This section searches 15 crystals of space group P2_1 for a longitudinal speed of sound of 4.2 km/s, with a tolerance of 0.1 km/s. We compute the longitudinal speed of sound of one candidate after another with MACE-MPA-0 in MACE 0.3.16.

The starting point is the volume per atom of each candidate, which earlier calculations supply as follows.

| candidate | volume per atom (Å³) |
|---|---|
| GaFe2P | 11.56 |
| IrRuSi2 | 13.08 |
| GaOs2P | 14.22 |
| YTaO4 | 12.30 |
| Al2CoPt | 13.48 |
| ZrNbO4 | 11.64 |
| LuTaO4 | 11.83 |
| SiGe4Sn | 24.60 |
| Hf2TeSO2 | 16.77 |
| Na5InSe2S2 | 25.76 |
| Ni4Si3Ge | 12.48 |
| ZrNbNO3 | 11.82 |
| CoRuSiGe | 12.83 |
| HfSiN2O | 15.60 |
| NaAgGeS3 | 24.62 |

The choice of the next candidate follows a trend seen in earlier results for crystals of space group P2_1: a larger volume per atom mostly comes with a lower longitudinal speed of sound. The first candidate is Al2CoPt, and its longitudinal speed of sound comes out as 5.5 km/s. This result is too high, so we turn to a crystal with a larger volume per atom: Hf2TeSO2, whose volume per atom is 16.77 Å³. It gives 4.2 km/s. Here the result agrees with the target of 4.2 km/s, which identifies this crystal as the one sought.